For NiIrSi4 (R-3m), the strain along [0001] under uniaxial stress giving a mean nearest-neighbour distance of 2.3600 Å within 0.0005 Å is searched for, using PET-OMAD-S as implemented in UPET. The settings considered here are restricted to -0.8, 0, +0.8 and +1.6 %.

At 0 %, a value of 2.3632 Å is obtained. It is known that stretching a crystal usually moves its atoms apart. With the current value too high, the calculation was therefore repeated at -0.8 %, which yielded 2.3597 Å. This lies within the tolerance, and the search was concluded after two runs. By interpolation between the runs, the target of exactly 2.3600 Å is placed at about -0.731 %.